In this exercise, we search 10 crystals that contain holmium for one with a volume per atom of 24.17 Å³, to within 0.40 Å³. Each candidate is calculated separately with PBE in VASP 6.6.1. Before starting, here is the mean atomic mass of every candidate:

```
candidate     structure  mean atomic mass (u)
Ho11Mn4Pb9         Cmmm                 162.4
HoGa4In4Ni4      I4/mmm                  87.5
HoY2Mn8Ge6         Fmmm                  71.6
Ho2Ni2Sn         P4/mbm                 113.2
HoAl2Fe2Ge       P6/mmm                  67.2
Ho2Mn12Sb3P4        P-6                  70.4
HoCrCoSi2          Ibam                  66.4
HoCo4B4        P4_2/nmc                  49.3
HoMnGa3          P4/mmm                  85.8
Ho9V4B             Cmcm                 121.4
```

To choose the next candidate, we use a trend seen in earlier results for crystals that contain holmium: those with a higher mean atomic mass mostly have a larger volume per atom.

1. For Ho2Mn12Sb3P4, our first candidate, the calculation gives 14.77 Å³.
2. The value is too low, so we choose Ho9V4B, which has a higher mean atomic mass of 121.4 u. The calculation gives 23.92 Å³.

That is close enough to the target of 24.17 Å³, so the search ends with this crystal after two runs.